Longitudinal speed of sound screening of crystals of space group Pmn2_1

We search 14 crystals of space group Pmn2_1 for a longitudinal speed of sound of 7.772 km/s within 0.100 km/s, running PET-OMat-S in UPET on one candidate after another. Earlier calculations supply the mean nearest-neighbour distance for every candidate. The table collects these values.

| candidate | mean nearest-neighbour distance (Å) |
|---|---|
| ScTaRu2Si2 | 2.53 |
| ZrIrSi2 | 2.57 |
| ZrTiSi2 | 2.54 |
| ZrPtSi2 | 2.59 |
| NiPdGe2 | 2.44 |
| CoNiB2 | 1.96 |
| GaAlSb2 | 2.69 |
| TiPtSi2 | 2.57 |
| Ga4CdAu | 2.69 |
| ScTaGa2 | 2.61 |
| NiRu5 | 2.62 |
| TiIrSi2 | 2.49 |
| HfPtSi2 | 2.59 |
| TaVCN | 2.15 |

The choice draws on earlier results for crystals of space group Pmn2_1: where the mean nearest-neighbour distance is larger, the longitudinal speed of sound is mostly lower. First, NiPdGe2 yields 4.606 km/s. The result falls short of the target. We move to a smaller mean nearest-neighbour distance and take CoNiB2 (1.96 Å), which yields 7.737 km/s. This crystal satisfies the target of 7.772 km/s within the tolerance, and the search closes after two runs.